## Finding the pressure that gives CdHgPBr (Pmm2) the right volume per atom

The question is which pressure gives CdHgPBr (Pmm2) a volume per atom of 26.56 Å³, within a tolerance of 0.30 Å³. Each step is a calculation with PBEsol, carried out in VASP 6.6.1. Runs are available at 0, 2, 4, 6 and 8 GPa and at no other settings.

A first calculation at 0 GPa yields 29.17 Å³. It is known that pressure lowers the volume per atom. Since the value found so far is too high, the search shifts accordingly to 2 GPa, where the result is 27.71 Å³. Fitting a straight line to the last two points puts the target near 3.6 GPa. At 4 GPa, the nearest setting available, the result is 26.56 Å³. With that, the target of 26.56 Å³ is met within the tolerance, and three runs turned out to be enough.